### Finding the biaxial strain in the (010) plane that gives Mg3Al2N4 (C2/c) a set band gap

At which biaxial strain in the (010) plane would the band gap of Mg3Al2N4 (C2/c) come to 2.775 eV, within 0.007 eV? We answered this with PBEsol runs in VASP 6.6.1. Runs were possible only at -2.25, -1.5, -0.75 and 0 %.

A first run at −1.5 % gave 2.867 eV. Too high, with no direction known from one run: the next run was at −0.75 % and gave 2.824 eV. A linear estimate from the last two runs put the target near +0.10 %, so we ran at 0 %, the closest setting available. It gave 2.779 eV. It was within the tolerance, so the search stopped there.

For reference, the table gives every run in the order it was made.

```
strain (%)	band gap (eV)
-1.5	2.867
-0.75	2.824
0	2.779
```